The goal was to find, among 12 films that contain tungsten, a crystal with an ionisation energy of 7.464 eV, give or take 0.100 eV. Candidates were calculated one by one with r2SCAN in VASP.

The band gap of the candidates had been calculated before, and the values appear in the table below.

| candidate | crystal structure | film | band gap (eV) |
|---|---|---|---|
| HfWO4(100) | P4/nmm | 3.5 Å | 0.3 |
| ZnWO4(010) | P2/c | 11.4 Å | 3.4 |
| Ag4WO4(001) | I4/mmm | 9.7 Å | 1.7 |
| CaWO4(101) | I4_1/a | 4.7 Å | 5.4 |
| SrWO4(001) | I4_1/a | 8.9 Å | 4.8 |
| TiWO4(100) | Pmn2_1 | 5.7 Å | 0.4 |
| TiWO5(100) | Pmn2_1 | 5.7 Å | 2.0 |
| Sr2MgWO6(100) | I4/m | 8.2 Å | 2.1 |
| BaWO4(001) | I4_1/a | 9.4 Å | 5.0 |
| YWN3(001) | C2/c | 11.6 Å | 1.9 |
| WO3(11-20) | P6/mmm | 12.4 Å | 1.0 |
| WSiC2(11-20) | R3m | 6.2 Å | 0.2 |

For films that contain tungsten, earlier results suggested that a larger band gap usually meant a higher ionisation energy, so the search followed that lead.

The first candidate was WSiC2(11-20), with an ionisation energy of 4.734 eV.

That was too low, so the next candidate had a larger band gap: ZnWO4(010), with 3.4 eV. It gave 7.454 eV.

That was close enough to 7.464 eV, so this crystal was the one the search had been looking for. It took two runs.